Using r2SCAN+rVV10 in VASP, we look for the biaxial strain in its plane at which WSe2 (single layer) has a minimum direct gap of 1.63 eV, give or take 0.01 eV. We can only run the calculation at -0.5, 0, +0.5 and +1 %.

We start at 0 %, which gives 1.69 eV. Too high so far. Since one run gives no direction, we add a run at -0.5 % and get 1.76 eV. A straight line through the last two runs reaches the target at about +0.43 %. The nearest available setting is +0.5 %, which gives 1.62 eV. With that, the result is within the tolerance and the search is done.

Here is a summary of all the runs above, listed in the order we ran them.

| strain (%) | minimum direct gap (eV) |
|---|---|
| 0 | 1.69 |
| -0.5 | 1.76 |
| 0.5 | 1.62 |